# Searching films that contain tellurium for a crystal with a wanted ionisation energy

We search 8 films that contain tellurium for one with an ionisation energy of 5.9 eV (to within 0.1 eV), calculating candidates one by one with WC in Quantum ESPRESSO 7.5. We used structures previously relaxed at the PBE level. We start from the band gap of the candidates, as found in earlier calculations.

```
candidate          crystal structure                    film  band gap (eV)
MgTe(10-10)                 wurtzite                   4.0 Å           2.85
Cd2HgTe3(100)                  I-4m2                   7.1 Å           1.10
MgCd2Te3(11-20)                 P3m1                   9.3 Å           1.66
SnPbTeS(010)                      Cm                   8.8 Å           0.94
CdPbTeSe(11-20)                  R3m                   8.7 Å           1.59
Al4TeSeC2(11-20)                   –  7 Å, Se at the surface           0.90
Bi2Sb2Te3Se3(010)                 Cm                   8.4 Å           1.08
PtTe2(10-10)               CdI2 type                   3.5 Å           0.41
```

In earlier results for films that contain tellurium, candidates with a larger band gap were mostly those with a higher ionisation energy. This informs which one we try next.

Our first calculation, for SnPbTeS(010), yields 4.6 eV. The result is below the target. Next is MgTe(10-10), with a larger band gap of 2.85 eV, giving 5.9 eV. This is the crystal we were after, which completes the search.